Here we search for a basal-plane product of resistivity and mean free path of 13.07 ×10⁻¹⁶ Ω m², within 0.30 ×10⁻¹⁶ Ω m², among 13 crystals of space group P-3m1 that contain palladium. Candidates are calculated one at a time with PBEsol in VASP.

For each candidate, the volume per atom is known from earlier calculations, as shown in the table.

```
candidate,volume per atom (Å³)
ZnCu3Pd2,12.8
PdPtTe4,24.1
Ag3Pd2,17.8
CuPdSn2,19.0
InAuPd2,16.7
Pd2Pb3,23.1
PdPt2,14.8
CoPd,12.7
Al3Pd2,15.8
NiPd,12.7
In3Pd2,19.6
AuPdSn2,20.9
PdPtSn2,19.9
```

Earlier results for crystals of space group P-3m1 that contain palladium show that those with a larger volume per atom mostly have a larger basal-plane product of resistivity and mean free path. We use this to guide the choice.

Our first run is for PdPtSn2, which gives 8.01 ×10⁻¹⁶ Ω m². The result is below the target. We therefore pick a crystal with a larger volume per atom, PdPtTe4 (24.1 Å³), and get 13.31 ×10⁻¹⁶ Ω m². That is close enough to the target of 13.07 ×10⁻¹⁶ Ω m², so the search ends with this crystal after two runs.